Task: find which of 11 crystals of four elements has a formation energy of -2.6784 eV/atom, within 0.1000 eV/atom. The formation energy is calculated for one candidate at a time, with PBE in Quantum ESPRESSO.

Candidates and their known mean atomic mass:

```
candidate   structure  mean atomic mass (u)
TiNbVN3          P3m1                 38.96
ZnCd3Se2S2       Fmm2                 78.08
Ti2FeNiO6          R3                 30.63
Sc2TiGeO7      Cmc2_1                 29.31
CoPdIr2Si8       R-3m                 64.54
AlIn5Sb3N3         Pm                 84.03
Al2GaSbAs2         Cm                 65.88
Zr3Ti4VSi8       Pmm2                 46.30
Al5Ga2As6P         Cm                 53.92
AlGaB2N4         P3m1                 21.79
Ba2ZrSnO6       Fm-3m                 58.06
```

Guide for the choice: among crystals of four elements, a higher mean atomic mass has mostly come with a higher formation energy in earlier results.

1. Al2GaSbAs2 is calculated first and gives -0.3274 eV/atom.
2. Above target. Next candidate: Sc2TiGeO7, whose mean atomic mass is lower at 29.31 u. Result: -2.7133 eV/atom.

That matches the target of -2.6784 eV/atom. This is the crystal sought.